# Tuning of the lattice parameter a of ZrAs2 (Pnma) by share of As replaced by P

The share of As replaced by P at which the lattice parameter a of ZrAs2 (Pnma) reaches 6.6859 Å within 0.0200 Å is sought. It is determined by PET-OMat-S calculations with UPET. Runs are restricted to 0, 37.5, 50, 87.5 and 100 %, and no other settings can be used.

The calculation at 87.5 % yields 6.5495 Å.

This is too low, and the direction is not yet known, so a second run is made at 37.5 %. It gives 6.7370 Å.

The linear estimate based on the last two runs is 51 %. Taking the nearest available setting, 50 %, yields 6.6826 Å.

This is within the tolerance, and the search ends.